The task is to find, among 10 crystals of space group P-1 that contain chlorine, a crystal whose lattice parameter c is 9.45 Å to within 0.06 Å. I run HSE06+D3 calculations in VASP 6.6.1 for one candidate after another.

The following list shows the mean atomic mass of all candidates, which is available before the search begins.

```
candidate       mean atomic mass (u)
GaHgCl4                        68.69
HgH14C14N2Cl2O                 14.64
H2C9S2N2Cl2                    16.07
CdH14C14N2Cl2O                 12.05
HgH4C3NCl2                     29.60
P2H2C9S2Cl2                    18.06
H5SeC9ClO                      14.33
ZnH14C14N2Cl2O                 10.66
HC4NCl                         14.07
H5C9SClO                       11.57
```

I choose the next candidate using a trend from earlier results: in crystals of space group P-1 that contain chlorine, a higher mean atomic mass mostly comes with a smaller lattice parameter c.

For HgH14C14N2Cl2O, the first crystal I calculate, the result is 10.43 Å. The result lies above the target. Next I take HgH4C3NCl2, with a higher mean atomic mass of 29.60 u, and obtain 10.10 Å. Too high, so the next candidate should have a higher mean atomic mass. I pick GaHgCl4, with 68.69 u, which gives 9.43 Å. This candidate is the one I wanted, found after three runs.